**A screen of sheets that contain sulfur for a chosen density of states near the Fermi level**

We sought, among 12 sheets that contain sulfur, one with a density of states near the Fermi level of 1.21 states/eV per atom, within 0.02 states/eV per atom. The density of states near the Fermi level was calculated for one candidate at a time, using rev-vdW-DF2 in VASP.

Earlier calculations provide the mean nearest-neighbour distance for every candidate, as given below.

```
candidate           form  mean nearest-neighbour distance (Å)
MnSeS       single layer                                2.360
VMoS4           2 layers                                2.361
MgSiS3      single layer                                2.376
CrSbS3      single layer                                2.411
Hf3Te2Se3S  single layer                                2.669
HfTeS           2 layers                                2.645
ZrPtTe2S2   single layer                                2.548
CrWSn2S8    single layer                                2.292
Ni2SeS          5 layers                                2.239
HfSnSe2S2   single layer                                2.615
SnTeS           4 layers                                2.756
HfVTe2S2        2 layers                                2.547
```

Guided by earlier results for sheets that contain sulfur, candidates were chosen on the basis that a larger mean nearest-neighbour distance mostly goes with a lower density of states near the Fermi level among them.

Starting with CrSbS3, we obtain a density of states near the Fermi level of 0.46 states/eV per atom. With the value below the target, we turned to Ni2SeS, whose mean nearest-neighbour distance is smaller at 2.239 Å, giving 1.20 states/eV per atom. Since its value matches the target of 1.21 states/eV per atom within the tolerance, this crystal is the one that was looked for.